Electron affinity of WMoS4 (single layer) as a function of biaxial strain in its plane

Aim: find the biaxial strain in its plane at which WMoS4 (single layer) has an electron affinity of 3.990 eV, within 0.020 eV. Method: PBE, run in VASP. Runs are possible only at -1.5, -0.75, 0, +0.75 and +1.5 %.

At +1.5 %, the first calculation gives 4.331 eV. Since the first run sat at the edge of the available settings and its value was too high, the remaining settings all lie on one side. Of these, 0 % is tried next and gives 4.099 eV. On a linear estimate the target lies at about -0.70 %. The nearest setting that can be used is -0.75 %. It gives 3.994 eV. This lies close enough to the target of 3.990 eV, and the search stops after three runs.